**How the biaxial strain in the (001) plane controls the mean nearest-neighbour distance of KLiTe (P4/nmm)**

Using PBEsol in SIESTA, we look for the biaxial strain in the (001) plane that brings the mean nearest-neighbour distance of KLiTe (P4/nmm) to 3.0572 Å, within 0.0009 Å. Now, runs can be done at -2, -1, 0, +1 and +2 %, but not at any other setting.

Beginning at 0 %, the result is 3.0591 Å. What we have so far is too high. Physics helps here: stretching a crystal usually moves its atoms apart. Following that, the next setting is -2 %, and it gives 3.0425 Å. Now we know the target sits between -2 % and 0 %, so we try -1 %, which lies between them, and get 3.0569 Å. So -1 % is the setting we were after, with 3.0569 Å against a target of 3.0572 Å. That took three runs. Between the runs, an interpolation puts the exact value of 3.0572 Å at about -0.86 %.